This search fixes the strain along [100] under uniaxial stress for which Sn2SeS3 (Imm2) reaches a uniaxial stress of 1.46 GPa, give or take 0.20 GPa. Calculations: PBEsol, GPAW 26.7.0. The setup allows runs at -2.4, -1.2, +1.2 and +2.4 % and at no other settings.

Starting point −1.2 %. Result: −0.96 GPa. The value so far is too low. Since more stretching needs more tensile stress, the next run moves to +2.4 %, which gives 1.52 GPa. This is within the tolerance, so the search stops here. Between the runs, interpolation places exactly 1.46 GPa at roughly +2.31 %.